**Strain along [110] under uniaxial stress needed to reach a target density for Al3InN4 (Pm-3m)**

For Al3InN4 (Pm-3m), runs with PET-OMat-S in UPET 0.3.1 search for the strain along [110] under uniaxial stress that brings the density to 5.350 g/cm³, within 0.006 g/cm³. At settings other than -3, -2, -1 and 0 %, no runs can be done.

First run: 0 %, giving 5.333 g/cm³. The value so far is too low. Since stretching a crystal usually lowers its density, the next run moves to -2 %, which gives 5.397 g/cm³. By a linear estimate, the target lies at about -0.5 %. Running at the nearest setting, -1 %, yields 5.365 g/cm³. No setting meets the tolerance. The neighbouring settings -1 % and 0 % bracket the target of 5.350 g/cm³, but neither result lies close enough. Closest is -1 %, at 5.365 g/cm³. A straight line between the two results reaches the target at about -0.5 %.